To find the pressure at which AgPN2 (I-42d) attains a birefringence of -0.0601, within 0.0004, we performed a series of r2SCAN calculations with the unnamed code. Since runs are possible only at 0, 4, 8, 12 and 16 GPa, the answer is restricted to these values.

An initial calculation at 4 GPa yields -0.0582. With the value above the target and only one run available, we probed the dependence with a calculation at 0 GPa, which gives -0.0560. A straight line through the last two results reaches the target at about 7.5 GPa. The nearest available setting is 8 GPa, which gives -0.0602. The result is thus within the tolerance, and the search concluded after three runs in total.

All calculations referred to in the preceding paragraphs are gathered in the table below, listed chronologically.

| pressure (GPa) | birefringence, extraordinary less ordinary index |
|---|---|
| 4 | −0.0582 |
| 0 | −0.0560 |
| 8 | −0.0602 |